Among 11 crystals that contain calcium, a crystal with a formation energy of -2.837 eV/atom within 0.100 eV/atom is sought. The formation energy is calculated for one candidate at a time, with PBEsol in GPAW. The mean atomic mass is already known for each candidate and is listed below.

```
candidate              mean atomic mass (u)
BaCaMgTeO6 (F-43m)                    42.53
CaZrN2 (R-3m)                         39.83
CaIn2C2 (P2/m)                        58.75
CaZnAsI (Pmm2)                        76.82
SrCaTi2O6 (I-42m)                     31.94
Ca2FePbO6 (I4/m)                      43.92
SrCaRu2O6 (P4/mmm)                    42.58
CaHgBi (half-Heusler)                149.88
RbKCa2F6 (Fm-3m)                      31.87
CaLiPb (P-6m2)                        84.74
CaTe (rock salt)                      83.84
```

Among crystals that contain calcium, a higher mean atomic mass has mostly gone with a higher formation energy in earlier results. The choice of candidate is guided by this.

Calculation of the first candidate, CaZrN2, yields -1.667 eV/atom.

With the result too high, RbKCa2F6 is calculated next, as its mean atomic mass of 31.87 u is lower. The value obtained is -3.433 eV/atom.

A straight line through the last two results puts the target at a mean atomic mass of about 34.56 u. Of the remaining candidates, SrCaTi2O6 comes nearest (31.94 u) and gives -3.219 eV/atom.

In total, three runs were made. According to the results and the rule of the search, the mean atomic mass of the wanted crystal should lie between 31.94 u and 39.83 u. Since no untried candidate has a value in that range, the search is stopped. The nearest result was that of SrCaTi2O6, -3.219 eV/atom.